The electron affinity of 8 films that contain iodine is calculated one candidate at a time, with LDA in GPAW, until one comes within 0.1 eV of 2.3 eV. The structures used here had been relaxed previously with a separate method, r2SCAN. Values of band gap from earlier calculations are available for all candidates and are given below.

| candidate | crystal structure | film | band gap (eV) |
|---|---|---|---|
| Cs2PdI6(100) | I4/mmm | 17.7 Å | 0.5 |
| Ca2PI(11-20) | R-3m | 4.3 Å | 1.5 |
| TlI(110) | CsCl type | 14.9 Å | 1.6 |
| InI(100) | Cmcm | 4.7 Å | 2.1 |
| CsTlICl(110) | P4mm | 13.7 Å | 2.9 |
| CuI(110) | zinc blende | 19.0 Å | 1.3 |
| BiSeI(010) | Pnma | 8.5 Å | 1.8 |
| Cs2TeI6(111) | Fm-3m | 13.4 Å | 1.4 |

Previous results for films that contain iodine show band gap and electron affinity varying in opposite directions in most cases, those with a larger band gap having a smaller electron affinity. This was used to direct the search.

1. For the first candidate, Cs2PdI6(100), the electron affinity comes out as 5.6 eV.
2. Since the result is too high, CsTlICl(110) is chosen next for its larger band gap of 2.9 eV. Its calculated value is 2.4 eV.

As the result lies within the tolerance, the search ended with this crystal.